## Adjusting share of C replaced by Ge to set the volume per atom of C (diamond)

The question was at which share of C replaced by Ge the volume per atom of C (diamond) reached 19.8 Å³, within 0.9 Å³. It was answered with r2SCAN calculations in the unnamed plane-wave code. Runs were available for 0, 25, 62.5, 87.5 and 100 %, and only for these.

Starting at 0 %, the calculation returned 5.6 Å³. The first run used a setting at one end of the range and gave a value that was too low. The search therefore moved to the only side left and tried 62.5 %, which gave 14.4 Å³. The direction was right but the target was not yet reached, so a run at 87.5 % followed, giving 19.8 Å³. This lay close enough to 19.8 Å³, and the search was ended after three runs.